A crystal with the wanted electronic permittivity among crystals that contain germanium

Which of the 16 crystals that contain germanium has an electronic permittivity of 4.9, give or take 0.1? I checked one candidate at a time with r2SCAN calculations in the unnamed code. Earlier calculations already give the band gap of every candidate, listed below.

| candidate | band gap (eV) |
|---|---|
| HfGeO4 (I4_1/amd) | 5.1 |
| Mg4SiGeSn2N8 (P1) | 2.6 |
| GeSe2 (I-42d) | 2.0 |
| GeN2 (Pa-3) | 3.0 |
| K2Au2GeSe4 (Fddd) | 1.7 |
| Ti2SiGeO8 (I-4m2) | 3.1 |
| Mg2TiGeO6 (C2/m) | 2.7 |
| Si2GeN4 (P1) | 4.3 |
| Sr4GeSnO8 (C2/m) | 3.5 |
| Cd2SiGeN4 (I-4) | 1.7 |
| Ge2SeS3 (C2) | 2.6 |
| Mg2GeSnO6 (C2/m) | 3.2 |
| Ge3N4 (I-43d) | 2.4 |
| SiGe4SnN8 (Pm) | 2.4 |
| HfGeO4 (I4_1/a) | 5.0 |
| Cs4TiGeCl12 (R-3m) | 2.6 |

Earlier results for crystals that contain germanium show that those with a larger band gap mostly have a lower electronic permittivity, so I used that to guide the choice.

First up was Si2GeN4, with a result of 4.3. Since the result was too low, I moved to a crystal with a smaller band gap, Sr4GeSnO8 (3.5 eV), and got 3.7. The result for Sr4GeSnO8 moved away from the target, against the rule of thumb, so the band gap is clearly not all that counts. Since the result was too low, I moved to a crystal with a smaller band gap, SiGe4SnN8 (2.4 eV), and got 4.9. That matches the target of 4.9, so the search among the crystals ended here after three runs.